At which pressure does the volume per atom of ReWSe4 (P-6m2) reach 18.6 Å³, within 0.1 Å³? PBE+D3(BJ) calculations in VASP 6.6.1 answer this. No setting other than 0, 1, 2 and 3 GPa can be run.

The first run, at 0 GPa, gives 19.6 Å³. So far the result is too high. Because pressure lowers the volume per atom, the search moves to 1 GPa. The result there is 19.2 Å³. The last step went the right way but not far enough. The next run, further on at 2 GPa, gives 18.9 Å³. The linear estimate from the last two runs is about 3.0 GPa. The closest setting available is 3 GPa, which gives 18.6 Å³. That result meets the target of 18.6 Å³ within the tolerance. The search stops after four runs.